Among 15 films with (100) faces that contain phosphorus, an ionisation energy of 4.952 eV (tolerance 0.030 eV) is sought. Each candidate is calculated in turn with PBEsol using VASP 6.6.1.

Earlier calculations give the mean nearest-neighbour distance of each candidate:

```
candidate        crystal structure    film  mean nearest-neighbour distance (Å)
AlGa2P3(100)                 I-4m2   7.7 Å                                2.332
Al2Ga2InP5(100)               Imm2   7.8 Å                                2.357
Ga3Sb2P(100)                  Imm2   8.3 Å                                2.440
Al2GaP2N(100)                 Imm2   5.4 Å                                2.119
In5P3N2(100)                  Imm2   7.8 Å                                2.275
GaIn4P5(100)                  Imm2   8.2 Å                                2.451
AlGa2AsP2(100)               I-4m2   7.8 Å                                2.353
InBAsP(100)                 Pmn2_1   7.4 Å                                2.107
GaIn2AsP2(100)                Imm2   8.2 Å                                2.454
Al2GaP3(100)                  Imm2   7.7 Å                                2.333
Al4InSb4P(100)                 I-4   9.6 Å                                2.586
AlInP2(100)                 Pmn2_1   4.0 Å                                2.348
P3N5(100)                     Imm2   5.2 Å                                1.570
GaIn4As4P(100)               I-4m2   6.3 Å                                2.557
Ga3AsP2(100)                Cmc2_1  17.5 Å                                2.351
```

Trend from earlier results, limited to films with (100) faces that contain phosphorus: larger mean nearest-neighbour distance, mostly lower ionisation energy. Candidates are picked accordingly.

Run 1 is Ga3AsP2(100). Its ionisation energy is 5.112 eV. To bring the value down, GaIn2AsP2(100) is taken next, with a larger mean nearest-neighbour distance of 2.454 Å. It gives 5.096 eV. Too high. The next choice is Al4InSb4P(100), whose mean nearest-neighbour distance is larger at 2.586 Å. It yields 4.963 eV. This is the crystal that was looked for, after three runs.